Biaxial strain in the (001) plane needed for a given band gap in KMgF3 (cubic perovskite)

At which biaxial strain in the (001) plane does KMgF3 (cubic perovskite) reach a band gap of 11.425 eV, within 0.020 eV? Runs with G0W0@LDA in ABINIT answer this. The crystal structures used here had been relaxed with PBEsol. Runs are possible only at 0, +1, +2 and +3 %.

At 0 % the result is 11.655 eV. Run one sat at the edge of the available settings and came out too high. With one side left to search, +1 % is next. Result: 11.553 eV. Straight-line estimate: +2.3 %. Next run at +2 %, the nearest available, returns 11.433 eV. That meets the target of 11.425 eV within tolerance. Search closed after three runs.